The aim of this search is to find the isotropic strain at which the energy above the undeformed crystal of CsPbBr3 (cubic perovskite) reaches 18 meV/atom, within 1 meV/atom. Each setting is checked by a calculation with PBE in the unnamed code. Runs are possible only at the following settings: +0.6, +1.2, +1.8, +2.4 and +3 %.

The search begins at +1.2 %, where the calculation gives 3 meV/atom. The value obtained so far is too low. Because the energy rises as the crystal is deformed further, the search moves to +1.8 %, which gives 7 meV/atom. The direction of the last step was right but its size was too small, so +3 % is tried next and gives 18 meV/atom. Since the result falls inside the tolerance, the search is complete after three runs.